### Energy above the bulk of sheets that contain iodine: selection of a candidate

Which of 12 sheets that contain iodine has an energy above the bulk of 0.16 J/m², within 0.02 J/m²? Candidates are calculated one at a time with PBE+D3(BJ) in VASP 6.6.1.

Values of the mean nearest-neighbour distance from earlier calculations are available for the candidates and are summarised below.

```
candidate          form  mean nearest-neighbour distance (Å)
CuI            2 layers                                2.594
Y2C2IBr        2 layers                                2.210
TiPI           2 layers                                2.563
CaNiPI         2 layers                                2.623
SrPbI2Br2  single layer                                3.118
MgPb3I8    single layer                                3.108
GeBi2I2    single layer                                3.060
Ti5AlI2    single layer                                2.794
NdIO       single layer                                2.686
LiAuI4         2 layers                                2.712
PtPI       single layer                                2.553
CdGeI4     single layer                                3.006
```

Among sheets that contain iodine, a larger mean nearest-neighbour distance has mostly gone together with a lower energy above the bulk in earlier results, and the choice was made accordingly.

Starting with GeBi2I2, the calculated energy above the bulk is 0.26 J/m². The value is above the target, and SrPbI2Br2, with a larger mean nearest-neighbour distance of 3.118 Å, is tried next. It gives 0.16 J/m². This is the crystal being searched for, and the search ends after two runs.